To find the biaxial strain in the (0001) plane at which the density of NiAu2PdSn4 (P-3m1) is 10.80 g/cm³, within 0.03 g/cm³, I ran a series of calculations with PBEsol in Quantum ESPRESSO 7.5. I should add that I can only run the calculations at -1.2, 0, +1.2 and +2.4 % and at nothing in between.

The first setting was 0 %, with a result of 10.72 g/cm³. Since the value was too low and stretching a crystal usually lowers its density, the sensible next step was -1.2 %. It gave 10.86 g/cm³. No setting reached the target in the end. -1.2 % and 0 % are neighbours among the available settings, and 10.80 g/cm³ lies between their results, yet neither result falls within the tolerance. The closer of the two is -1.2 %, with 10.86 g/cm³, and a straight line between them reaches the target at about -0.7 %.